**Dependence of the mean nearest-neighbour distance of Ni (hcp) on thickness of a film with (10-10) faces**

For Ni (hcp), the thickness of a film with (10-10) faces was sought at which the mean nearest-neighbour distance equals 2.4201 Å to within 0.0020 Å, using the unnamed code with PBEsol. Calculations are available only at 4.2, 8.5, 12.7 and 16.9 Å.

Starting at 12.7 Å gave 2.4143 Å. Being below the target, this value calls for a second run to show which way to go. At 8.5 Å, 2.3976 Å was obtained. Since the result departed further from the target, the search was continued on the other side at 16.9 Å, where 2.4211 Å was obtained. This lies within the tolerance, and the search was completed.